For BN (zinc blende), the strain along [110] under uniaxial stress is varied until the volume per atom comes to 5.777 Å³ within 0.007 Å³. Runs use Quantum ESPRESSO with PBEsol. The available settings are -3, -2, -1 and 0 %. Runs at other settings are not possible.

At -3 %, the first calculation gives 5.729 Å³. The current value is too low. Since stretching a crystal usually gives it more volume, the next run uses -1 %, which gives 5.822 Å³. From a straight line through the last two results, the target lies near -2.0 %. At -2 %, the closest available setting, the result is 5.776 Å³. With this result inside the tolerance, the search for 5.777 Å³ is complete.